## Effective electron mass of crystals that contain aluminium: search for a set value

Target: an effective electron mass of 0.438 mₑ within 0.010 mₑ. Candidates: 12 crystals that contain aluminium. Calculations: LDA, GPAW, one at a time. Structures: relaxed with PBEsol before these calculations.

The minimum direct gap of each candidate is known from earlier calculations:

| candidate | minimum direct gap (eV) |
|---|---|
| ScAlO3 (R32) | 4.42 |
| Al3Sb2As (P3m1) | 0.32 |
| YAl4Ga3N8 (Pm) | 2.69 |
| AlGa5N6 (Cm) | 2.25 |
| Al2Ga3InP6 (P-4m2) | 1.32 |
| Al8As5P3 (Pm) | 1.26 |
| YAl3Ga2N6 (P3m1) | 2.36 |
| Al3GaO6 (Cm) | 3.32 |
| AlIn4As2P3 (Cm) | 0.46 |
| ScAl2InO6 (P-3m1) | 3.10 |
| AlGaIn2O6 (P-6m2) | 2.09 |
| AlGa3O6 (Cm) | 2.71 |

In earlier results for crystals that contain aluminium, the effective electron mass is mostly larger where the minimum direct gap is larger. This is used to select among the candidates.

Starting with YAl3Ga2N6, the effective electron mass comes out as 0.268 mₑ.

Too low, so a crystal with a larger minimum direct gap is next: AlGa3O6, with minimum direct gap 2.71 eV. It gives 0.275 mₑ.

The result falls short of the target. Next: ScAl2InO6, whose minimum direct gap is larger (3.10 eV). Result: 0.444 mₑ.

This meets the target of 0.438 mₑ, so the search ends with this crystal.